Calculations with MACE-MPA-0 in MACE were performed for one candidate at a time, to identify which of 10 sulfur-doped crystals has a substitution energy of 1.00 eV within 0.20 eV. The table below lists the distance to the site's neighbours of each candidate as known from earlier calculations.

| candidate | crystal structure | defect | mean distance to neighbours (Å) |
|---|---|---|---|
| Hf5C3N2 | R-3m | S-doped, cell of 30 atoms | 2.48 |
| Ca3AsCl3 | Pm-3m | S-doped, cell of 28 atoms | 2.72 |
| Ta2O5 | Cmmm | S-doped, cell of 42 atoms | 2.30 |
| Al3CuAs2Se2 | P-4m2 | S-doped, cell of 32 atoms | 2.47 |
| Si3Ge3N8 | R-3m | S-doped, cell of 28 atoms | 2.18 |
| Sc3InO | Pm-3m | S-doped, cell of 35 atoms | 2.41 |
| NbGaO4 | C2/m | S-doped, cell of 36 atoms | 2.25 |
| IrO2 | P4_2/mnm | S-doped, cell of 24 atoms | 2.13 |
| Si5GeN8 | Pm | S-doped, cell of 28 atoms | 2.11 |
| ZrN | NiAs type | S-doped, cell of 36 atoms | 2.50 |

For sulfur-doped crystals, earlier results indicate that the substitution energy tends to be lower when the distance to the site's neighbours is larger. This was used to select the next candidate.

For S-doped NbGaO4, the first candidate, the calculated substitution energy is 4.04 eV.

Too high. Moving to a larger distance to the site's neighbours, the next candidate is S-doped ZrN (2.50 Å), which yields 1.13 eV.

The result matches the target of 1.00 eV within the tolerance, so this is the crystal sought.